My goal was a volume per atom of 17.02 Å³ for Zn3Ga3Pt4 (P2/m), within 0.02 Å³, by adjusting the biaxial strain in the (001) plane. I did the calculations in GPAW at the PBE level. I can't choose the setting freely. The runs can be done at 0, +0.8, +1.6 and +2.4 % and at no other values.

I began with 0 %, which gave 16.70 Å³. The last result was too low, and since stretching a crystal usually gives it more volume, +0.8 % was the sensible next setting. That run gave 16.82 Å³. A linear estimate from the two latest runs gives about +2.13 %. The nearest available setting is +2.4 %, and there the result was 17.03 Å³. This is close enough to 17.02 Å³, and the search ended with that run.